The candidates are 11 crystals of space group Cmcm, and the target is a band gap of 5.1 eV, within 0.2 eV. Calculations with PBEsol in ABINIT 10.8.3 treat them one at a time. Earlier calculations give the mean nearest-neighbour distance of each candidate, listed in the table below.

| candidate | mean nearest-neighbour distance (Å) |
|---|---|
| BaBiClO2 | 2.503 |
| VAlB | 2.087 |
| Ga2O3 | 1.958 |
| Na2SeO4 | 1.843 |
| Si | 2.339 |
| Li4GeO4 | 1.843 |
| K2AuP | 2.833 |
| Na2TeO4 | 1.972 |
| Na2SO4 | 1.727 |
| LaPd | 3.003 |
| NaNbO3 | 2.074 |

For crystals of space group Cmcm, earlier results link a larger mean nearest-neighbour distance with a smaller band gap in most cases, which indicates where to look next.

First, Na2SeO4 is calculated, giving a band gap of 3.5 eV. With the result below the target, the search moves to a smaller mean nearest-neighbour distance and takes Na2SO4 (1.727 Å), which gives 5.1 eV. The search therefore ends here, with this crystal as the one sought.